Question: at which strain along [001] under uniaxial stress does the volume per atom of ZnF2 (rutile) reach 11.90 Å³, within 0.01 Å³? Calculations with PBE+D3 in GPAW 26.7.0 answer it. We can run at -3, -1.5, 0, +1.5 and +3 % only.

Starting at 0 % gives 11.94 Å³. Stretching a crystal usually gives it more volume. With the current value too high, the next setting is -3 %, which yields 11.87 Å³. A straight line through the last two runs reaches the target at about -1.7 %. The nearest available setting, -1.5 %, gives 11.91 Å³. That is close enough to the target of 11.90 Å³, and the search stops after three runs.